Dependence of the mean nearest-neighbour distance of ZnSiSb2 (P3m1) on the strain along [0001] under uniaxial stress

For ZnSiSb2 (P3m1), the strain along [0001] under uniaxial stress is varied until the calculated mean nearest-neighbour distance equals 2.6048 Å within 0.0007 Å. All runs use SevenNet-0 in SevenNet 0.13.0. Calculations are available only at the settings 0, +1.2, +2.4 and +3.6 %.

The first run, at +3.6 %, gives 2.6132 Å.

The value so far is too high. Since stretching a crystal usually moves its atoms apart, the next run used +2.4 %, which gave 2.6096 Å.

From the last two runs, a linear estimate puts the target at roughly +0.8 %. At +1.2 %, the nearest setting available, the result is 2.6067 Å.

A straight line through the last two runs reaches the target at about +0.4 %. The nearest available setting is 0 %, which gives 2.6031 Å.

No setting satisfies the tolerance in this case. The results for 0 % and +1.2 %, which are neighbours among the available settings, bracket the target of 2.6048 Å without either coming close enough. The best of them is 0 %, with 2.6031 Å. On a straight line between the two results, the target corresponds to about +0.6 %.

For reference, the runs described above are given below in the order in which they were made.

| strain (%) | mean nearest-neighbour distance (Å) |
|---|---|
| 3.6 | 2.6132 |
| 2.4 | 2.6096 |
| 1.2 | 2.6067 |
| 0 | 2.6031 |